Take GaAlAs2 (R3m). Which strain along [0001] under uniaxial stress gives it a minimum direct gap of 0.552 eV, to within 0.020 eV? We'll find out by running PBEsol in VASP. We can't pick any setting we like. We can run at -4.5, -3, -1.5 and 0 %, and only there.

Let's begin at 0 %. We get 0.811 eV. Too high at the extreme setting. So we can drop that end and look only the other way. −1.5 % is next. The result is 0.706 eV. Put a straight line through those two points. The target sits at roughly −3.7 %. We run −3 %, the nearest setting, and get 0.547 eV. This one is within the tolerance. So we are finished. It took three runs.